## Finding a crystal with the wanted density among crystals of space group P2_1/m that contain sulfur

This page follows a search among 12 crystals of space group P2_1/m that contain sulfur for a density of 5.3 g/cm³, within 0.1 g/cm³. Each candidate gets its own MACE-MPA-0+D3(BJ) calculation in MACE.

The known mean atomic mass of every candidate appears in the following table.

```
candidate,mean atomic mass (u)
CuSO3,29
AgSO3,38
AuSO3,55
ZrS3,47
SnSeS,77
W2SeS3,90
BaCSNCl,46
Sb4Te3S3,97
LaLuS3,82
BaCSIN,64
Mo2SeS3,61
SrSO3,34
```

Earlier results for crystals of space group P2_1/m that contain sulfur suggest a rule of thumb. If the mean atomic mass is higher, the density is mostly higher as well, and this steers the search.

We start with LaLuS3, which gives 5.5 g/cm³.

This is too high, so we move to a crystal with a lower mean atomic mass: SnSeS, with 77 u. It gives 5.3 g/cm³.

So this crystal is the one we look for, found after two runs.